## A search through crystals that contain molybdenum for a wanted basal-plane phonon-limited resistivity at 300 K

The question in this part is which of 9 crystals that contain molybdenum has a basal-plane phonon-limited resistivity at 300 K of 102.0 μΩ cm, within 2.0 μΩ cm, where the basal-plane phonon-limited resistivity at 300 K is calculated for one candidate at a time with PBEsol in the unnamed code. The table below gives the Drude plasma energy for each candidate, taken from earlier calculations.

```
candidate  structure  Drude plasma energy (eV)
Ta2VMo3       P4/mmm                     7.748
Cu2RuMo       P4/mmm                     5.980
HfMoC           P3m1                     2.452
W3Mo          P4/mmm                     7.700
WMoC          I4_1md                     4.839
TaWMoN3         P3m1                     5.582
TaMoN            R3m                     4.872
WMo2          P4/mmm                     7.950
Ti2CuMo       P4/mmm                     4.725
```

For crystals that contain molybdenum, earlier results indicate that a higher Drude plasma energy usually goes together with a lower basal-plane phonon-limited resistivity at 300 K. This helped in deciding which candidate to try. The first candidate is W3Mo, whose basal-plane phonon-limited resistivity at 300 K comes out as 5.4 μΩ cm. As this is too low, a crystal with a lower Drude plasma energy was needed, so HfMoC (Drude plasma energy of 2.452 eV) came next and gave 103.2 μΩ cm. Since this result lies within the tolerance, this crystal is the one being looked for, and the search was complete after two runs.